### HfTeSe (C2/m): the biaxial strain in the (100) plane required for a specified density

The question addressed here was at which biaxial strain in the (100) plane the density of HfTeSe (C2/m) would equal 7.304 g/cm³ to within 0.020 g/cm³. It was answered with rVV10 calculations in the unnamed plane-wave code. The grid of settings comprised -1.5, -0.75, 0, +0.75 and +1.5 % only.

The search began at 0 %, where the value was 7.393 g/cm³. The run so far had given a value that was too high. The next setting, +0.75 %, was taken on the side indicated because stretching a crystal usually lowers its density. It yielded 7.316 g/cm³. The result met the target of 7.304 g/cm³ within the tolerance, so no further runs were made.